This entry searches 9 crystals that contain titanium for a density of states near the Fermi level of 1.047 states/eV per atom within 0.040 states/eV per atom. Each candidate is calculated in turn with revTPSS in VASP. The crystal structures were relaxed beforehand with LDA. The mean atomic mass is already known for each candidate:

| candidate | mean atomic mass (u) |
|---|---|
| TiMo (Cmmm) | 71.9 |
| Ti3Co3Si2Ge (P-6) | 49.9 |
| TiTaWMo (Cmm2) | 127.2 |
| TiNbPb2O6 (P4/mmm) | 65.1 |
| ZrTiGe2 (Amm2) | 71.1 |
| ZrTiN2 (P-6m2) | 41.8 |
| TiTa (Cmmm) | 114.4 |
| HfTiTa2Si4 (Pmm2) | 87.6 |
| TiW (Cmmm) | 115.9 |

Earlier results for crystals that contain titanium show that those with a higher mean atomic mass mostly have a higher density of states near the Fermi level. This trend guides the choice of candidates, and it applies only to crystals that contain titanium.

1. Starting with TiTa, the calculated density of states near the Fermi level is 1.633 states/eV per atom.
2. The next candidate, TiMo, has a lower mean atomic mass of 71.9 u and gives 1.066 states/eV per atom.

This crystal is the one that was looked for. No further candidates are checked.